We look for a crystal with an effective hole mass of 2.0 mₑ, allowing 0.1 mₑ. There are 13 candidates, all crystals that contain tin. The calculations use rev-vdW-DF2 in VASP, one candidate at a time. The table below gives the minimum direct gap for each candidate. The values come from earlier calculations.

```
candidate       minimum direct gap (eV)
SnS (Pnma)                         0.94
MgSnS2 (P4mm)                      1.18
Sn2H2Se (C2/m)                     0.99
MgSn3O4 (R3m)                      1.40
HfSnS4 (P-3m1)                     1.56
SnO2 (P6_3mc)                      1.52
SnPbCl2O2 (Pc)                     2.43
Sn2Se3S (Pc)                       0.66
Sn3PbO4 (Cm)                       1.53
Ge3SnS4 (Pm)                       1.19
ZnGe2SnO4 (Cm)                     1.36
ZnSnSeS (R3m)                      0.90
SnO (Cmce)                         1.67
```

Earlier results for crystals that contain tin show that a larger minimum direct gap mostly goes with a larger effective hole mass. We use this to choose.

MgSnS2 is calculated first. Its effective hole mass is 0.7 mₑ. The value is too low. A larger minimum direct gap should help, so we try SnPbCl2O2 (2.43 eV). It gives 2.0 mₑ. This crystal fits. The search stops here.